### Determining the biaxial strain in the (001) plane that yields a target volume per atom in AlAs (zinc blende)

Calculations with MACE-MPA-0 in MACE 0.3.16 are used to find the biaxial strain in the (001) plane at which the volume per atom of AlAs (zinc blende) matches 23.03 Å³, with a tolerance of 0.03 Å³. Runs were possible at -3, -2, -1 and 0 % only, and the discussion below is confined to these settings.

The search begins at 0 %, where the result is 23.37 Å³. At -1 %, the calculation gives 23.20 Å³. This setting was selected because the preceding value was too high and because stretching a crystal usually gives it more volume. Linear estimation from the two latest runs suggests a setting of about -2.0 %. The nearest available choice, -2 %, is calculated next and yields 23.02 Å³. The result agrees with the target of 23.03 Å³ to within the tolerance, so no further runs are required.